The task is to find the biaxial strain in the (001) plane that brings the volume per atom of NaSr2LaTi4O12 (P-42m) to 11.51 Å³ within 0.02 Å³. To this end, calculations were performed with r2SCAN+D3(BJ) in the unnamed plane-wave code. It should be noted that results can be obtained only at -1.6, -0.8, 0, +0.8 and +1.6 %.

The initial run was made at 0 % and produced 11.63 Å³.

It is established that stretching a crystal usually gives it more volume. Given that the value so far is too high, the next setting to examine is -0.8 %, and its result is 11.51 Å³.

The result is within the tolerance, so no further runs are required.